**Finding the share of Br replaced by Cl that gives Cs2CdPbBr6 (P4/mmm) the wanted density**

We want the share of Br replaced by Cl at which Cs2CdPbBr6 (P4/mmm) has a density of 4.36 g/cm³, within 0.03 g/cm³. The calculations for this are done with r2SCAN in VASP 6.6.1. For this question, the runs are limited to 0, 16.7, 50, 83.3 and 100 %. Other settings cannot be computed here.

For a start, we try 83.3 %, which gives 4.16 g/cm³. That is too low, and one run alone does not tell us which way to go, so we make a second run at 50 %. It gives 4.38 g/cm³. This falls within the tolerance, so the search is finished. Between the runs, the value should pass 4.36 g/cm³ at about 53.0 %, if we interpolate.